What biaxial strain in the (0001) plane brings MgCd2S3 (P3m1) to the wanted density

At which biaxial strain in the (0001) plane does the density of MgCd2S3 (P3m1) reach 3.830 g/cm³, within 0.008 g/cm³? Calculations with PBEsol in VASP answer this. Runs are possible at 0, +1.2, +2.4 and +3.6 % and at no other setting.

We start at 0 %. The result is 3.977 g/cm³. It is known that stretching a crystal usually lowers its density. Since the value so far is too high, this points the search toward +2.4 %, and that setting gives 3.874 g/cm³. The linear estimate from the last two runs is about +3.4 %. The closest setting we can use is +3.6 %, and there the result is 3.825 g/cm³. That result is close enough to 3.830 g/cm³, and the search stops after three runs.